The search covers 11 crystals of space group P-6m2. The goal is an elastic constant C11 of 161.3 GPa, within 20.0 GPa. Each candidate is calculated in turn with PET-OMat-S in UPET.

The table below gives the volume per atom of each candidate, taken from earlier calculations.

| candidate | volume per atom (Å³) |
|---|---|
| RbGa6Au4 | 20.4 |
| Co3Ni2Cu3 | 12.2 |
| Zr2TaNbN4 | 11.4 |
| CoCu2Ag | 13.3 |
| Ti4AlPbC2 | 14.9 |
| Al7Co | 15.4 |
| MgTaHg6 | 21.6 |
| Co2NiSiGe | 12.4 |
| CrMoCN | 9.2 |
| Al2CuAg | 15.2 |
| VCo2MoSb4 | 18.5 |

Earlier results on crystals of space group P-6m2 give a trend. Where the volume per atom is larger, the elastic constant C11 is mostly lower. The choice of candidate follows it.

The search starts with Ti4AlPbC2. The result is 261.0 GPa. The result is above the target, so a crystal with a larger volume per atom comes next. This is VCo2MoSb4, with 18.5 Å³. Its result is 166.7 GPa. This is the crystal that was sought. The search ends.